Target density of states at the Fermi level of InTlAsBr (Fmmm): scan over biaxial strain in the (100) plane

The density of states at the Fermi level of InTlAsBr (Fmmm) was to be brought to 0.184 states/eV per atom, within 0.004 states/eV per atom, by choice of the biaxial strain in the (100) plane. The runs used PBEsol in Quantum ESPRESSO. Only the settings -2, -1, 0, +1 and +2 % were available for the runs.

The run at 0 % came first and gave 0.221 states/eV per atom. The value was too high. With only one run, the direction was unknown, so a second run followed at −1 %, giving 0.250 states/eV per atom. A linear estimate from the last two runs put the target at about +1.3 %. The run was made at +1 %, the nearest available, and gave 0.194 states/eV per atom. Still short of the target after a step in the right direction, the search continued to +2 %. It gave 0.172 states/eV per atom. No setting met the tolerance. The target of 0.184 states/eV per atom lay between the results for the neighbouring settings +1 % and +2 %, but neither was close enough. The closer of the two was +1 %, with 0.194 states/eV per atom. A straight line between the two results reached the target at about +1.5 %.